The question for this entry: at which biaxial strain in the (001) plane does the minimum direct gap of BaSe (rock salt) reach 1.96 eV, within 0.01 eV? We answer it with PBEsol calculations in GPAW. The setup allows runs at -2, -1, 0, +1 and +2 % and at nothing in between.

Our first setting is 0 %. It gives 2.00 eV. We are above the target and do not yet know which way to move. So the next run is at -1 %, which gives 1.94 eV. Between the neighbouring settings -1 % and 0 % the result passes through 1.96 eV, but neither run lands within the tolerance. The nearest is -1 % with 1.94 eV. A straight line between the two results puts the crossing at about -0.7 %. No setting is found.